Which strain along [010] under uniaxial stress gives Fe3Rh3AsP2 (Pm) a mean nearest-neighbour distance of 2.3499 Å, within 0.0010 Å? Runs with PBE in VASP settle it. You can run the calculation at 0, +0.75, +1.5 and +2.25 %, but at no other setting.

The run at +2.25 % comes first and returns 2.3209 Å. Since the first run, at an extreme setting, came out too low, the search can only move in one direction. +0.75 % is next and yields 2.3419 Å. A straight line through the last two runs reaches the target near +0.18 %. The nearest available setting is 0 %, which gives 2.3504 Å. The result is close enough to 2.3499 Å, and the search ends here.